Which of 8 crystals of space group R32 has a minimum direct gap of 3.58 eV, within 0.07 eV? The minimum direct gap is calculated with PBEsol in the unnamed code, one candidate at a time.

Each candidate's formation energy, taken from earlier calculations, is listed below.

\begin{tabular}{lr}
\hline
candidate & formation energy (eV/atom) \\
\hline
ZrAl2PbO6 & -2.617 \\
CaZrAl2O6 & -3.148 \\
BaHfAl2O6 & -2.965 \\
BaZrAl2O6 & -2.978 \\
Sc2ZrPbO6 & -2.879 \\
SrZrAl2O6 & -3.094 \\
BaTiAl2O6 & -2.779 \\
La2ZrPbO6 & -2.679 \\
\hline
\end{tabular}

In earlier results for crystals of space group R32, formation energies and minimum direct gaps mostly move in opposite directions, a higher formation energy going with a smaller minimum direct gap. This guides the choice.

1. For BaTiAl2O6, tried first, the minimum direct gap comes out at 1.69 eV.
2. Below the target, so a lower formation energy is needed: SrZrAl2O6, at −3.094 eV/atom, gives 3.60 eV.

This is the crystal sought. The search took two runs.